The task is to find, among 11 crystals that contain nitrogen, one whose shear modulus is 180 GPa within 5 GPa. The shear modulus comes from PET-MAD-S 1.6 calculations in UPET, run for one candidate at a time. For each candidate, the formation energy from earlier calculations is as follows.

```
candidate           formation energy (eV/atom)
ZrCuN2 (P3m1)                          −0.7742
LiScBr2N2 (P2_1/c)                     −1.1508
In4P3N (P-43m)                         −0.2133
HfSi2Ge3N8 (C2)                        −0.7095
Ga2In2As3N (Pm)                        −0.2610
TiTa2N3 (I4/mmm)                       −1.3626
Zr4C3N (Pm-3m)                         −1.3295
Al2Ga3InN6 (Cm)                        −0.8649
Hf2Ti2C3N (R3m)                        −1.3311
Sc4AlGa2BN8 (P1)                       −1.2896
AlGa2AsN2 (P3m1)                       −0.5479
```

For crystals that contain nitrogen, earlier results link a higher formation energy to a lower shear modulus in most cases. This is used to pick the next candidate.

For Al2Ga3InN6, the first candidate, the result is 103 GPa. Since the value falls short, a candidate with a lower formation energy comes next. That is Hf2Ti2C3N (−1.3311 eV/atom), which gives 177 GPa. That matches the target within the tolerance, so the search stops with this crystal.